The task for Si3Ge3N8 (Pm) is to find the share of Si replaced by Sn that brings its lattice parameter c to 8.483 Å, within 0.040 Å, using vdW-DF-C09 calculations in SIESTA. Runs can be done at 0, 33.3, 66.7 and 100 % only.

First run at 100 %: 8.612 Å. With the starting run at the edge of the range and its value too high, all remaining candidates lie on one side. Result for 33.3 %: 7.978 Å. With the target between the results at 33.3 % and 100 %, a point in between, 66.7 %, comes next, yielding 8.474 Å. That is within tolerance, so the search stops here.

For reference, here are the runs above in the sequence they were carried out.

| share replaced (%) | c (Å) |
|---|---|
| 100 | 8.612 |
| 33.3 | 7.978 |
| 66.7 | 8.474 |